### Looking for a target degree of spin polarisation near the Fermi level among crystals that contain titanium

Out of 8 crystals that contain titanium, we want the one with a degree of spin polarisation near the Fermi level of 9.8 %, give or take 0.7 %. Each candidate gets its own LDA run in SIESTA 5.4.2. Structures first, then these numbers. The structures were relaxed with PBEsol. We don't have to calculate the mean atomic mass. It's already known for every candidate:

| candidate | structure | mean atomic mass (u) |
|---|---|---|
| ZrTi3CrN5 | I4mm | 35.7 |
| HfTiAg3 | P4mm | 110.0 |
| TiCu2Pd | P4/mmm | 70.3 |
| Ti2Co2SiGe | P-6m2 | 52.4 |
| TiCo3Pt3Mo | P-4m2 | 113.2 |
| TiAlCoIr | Pmmm | 81.5 |
| TiNbCu4 | F-43m | 65.8 |
| TiCrN2 | P4/mmm | 32.0 |

Earlier results for crystals that contain titanium show a pattern. Those with a higher mean atomic mass mostly have a lower degree of spin polarisation near the Fermi level. We use that to pick the next candidate.

We start with TiCrN2. Its degree of spin polarisation near the Fermi level comes out at 20.5 %. Too high. So next we want a higher mean atomic mass. That's Ti2Co2SiGe, at 52.4 u. It gives 45.7 %. The result for Ti2Co2SiGe moved away from the target. That goes against the rule of thumb. So the mean atomic mass isn't all that counts. We keep going. I need a lower value, so I go to a crystal with a higher mean atomic mass. For TiCo3Pt3Mo, with 113.2 u, I get 10.0 %. That is close enough to 9.8 %. We are done after three runs.